The question here was which of the 11 crystals with the Heusler structure reaches a density of 9.909 g/cm³ to within 0.300 g/cm³. I used PBEsol in the unnamed code and calculated the candidates one after the other.

The candidates and their known mean atomic mass are given in the following table.

| candidate | mean atomic mass (u) |
|---|---|
| Ti2CuMo | 64 |
| VAlFe2 | 47 |
| RuWGe2 | 108 |
| ScZn2Au | 93 |
| PtWGe2 | 131 |
| Li2NdSm | 77 |
| LiSc2Rh | 50 |
| MnCuPd2 | 83 |
| TiTaRu2 | 108 |
| Ti2AlMo | 55 |
| Al2NiRu | 53 |

My choice was guided by a trend in earlier results for crystals with the Heusler structure: those with a higher mean atomic mass mostly also have a higher density. For VAlFe2, the first candidate, I got a density of 7.022 g/cm³. The value was too low. I therefore picked Li2NdSm, with a higher mean atomic mass of 77 u, and got 4.570 g/cm³. For Li2NdSm, the value went in the wrong direction, which shows that the mean atomic mass alone does not decide the result. I kept on with the search. Because the result was too low, I looked for a higher mean atomic mass and chose PtWGe2 at 131 u. I got 14.603 g/cm³. The value was too high. I therefore picked ScZn2Au, with a lower mean atomic mass of 93 u, and got 9.825 g/cm³. This crystal matches the target of 9.909 g/cm³ within the tolerance, which ended my search.